### Choosing a crystal with a set elastic constant C12 from a group of crystals of two elements

This search looked for a crystal among 9 crystals of two elements with an elastic constant C12 of 118.42 GPa, within 4.00 GPa. The elastic constant C12 was computed one candidate at a time, with RPBE in GPAW.

Before the search, the volume per atom of each candidate was collected from earlier calculations:

| candidate | structure | volume per atom (Å³) |
|---|---|---|
| TaGe | zinc blende | 25.7 |
| InAs | rock salt | 24.3 |
| Ge3As4 | P-43m | 24.9 |
| Si3As4 | P-43m | 22.8 |
| TaC | zinc blende | 14.3 |
| GeO2 | rutile | 10.0 |
| SiGe | P-6m2 | 22.6 |
| NiSi2 | fluorite | 13.8 |
| ScRu | CsCl type | 17.0 |

Earlier results showed a trend for crystals of two elements: those with a larger volume per atom mostly had a lower elastic constant C12. This guided which candidate was tried.

First, TaGe was calculated, giving an elastic constant C12 of 79.31 GPa. This was too low, so a crystal with a smaller volume per atom was chosen next: Si3As4, whose volume per atom was 22.8 Å³. It gave 34.12 GPa. Contrary to the rule of thumb, the result for Si3As4 was further from the target. So the volume per atom was not all that counted, and I carried on with the search. Since the result was below the target, I moved to a smaller volume per atom and took NiSi2 (13.8 Å³). This gave 120.49 GPa. This identified the crystal that had been sought, so no more candidates were checked.